## A wanted electron affinity among films that contain arsenic: search notes

Target: an electron affinity of 4.04 eV (tolerance 0.04 eV) among 13 films that contain arsenic. I run PBEsol in Quantum ESPRESSO 7.5 on one candidate after another. The geometries come from an earlier relaxation with PBE.

From earlier calculations I already have the band gap of each candidate:

```
candidate           crystal structure                    film  band gap (eV)
Al5SbAsP3(100)                      –  8 Å, Sb at the surface            1.2
AlAs(11-20)                  wurtzite                   4.0 Å            2.0
Al5AsP3N(100)                       –   8 Å, N at the surface            1.2
MgSiAs2(010)                   Pna2_1                  12.6 Å            1.3
Al5As2P3(100)                       –  8 Å, As at the surface            1.3
AlB2AsP2(11-20)                  P3m1                   7.0 Å            0.7
Al2Ga2InAs5(11-20)                R3m                   4.1 Å            1.7
GaInAsP(11-20)                   P3m1                   8.3 Å            1.3
AlBAs2(11-20)                       –  9 Å, As at the surface            0.4
AlIn2As3(100)                   I-4m2                   8.5 Å            0.9
CaZn2As2(10-11)                 P-3m1                   9.7 Å            0.7
Al3SbAsP(010)                    Imm2                   8.2 Å            0.7
Al2AsP(11-20)                     R3m                   6.0 Å            0.3
```

My choice follows earlier results for films that contain arsenic, in which a larger band gap mostly came with a smaller electron affinity. I begin with Al2AsP(11-20) and get 5.16 eV. Since the value is too high, I pick AlAs(11-20), whose band gap is larger at 2.0 eV. Result: 3.76 eV. Taking the last two results as a straight line, the target lies at a band gap near 1.7 eV, so I calculate Al2Ga2InAs5(11-20) (1.7 eV) next: 3.70 eV. The result for Al2Ga2InAs5(11-20) moved away from the target, against the rule of thumb, so band gap is not all that counts. I carry on. Since the value is too low, I pick MgSiAs2(010), whose band gap is smaller at 1.3 eV. Result: 4.02 eV. This is the crystal sought. Search finished after four runs.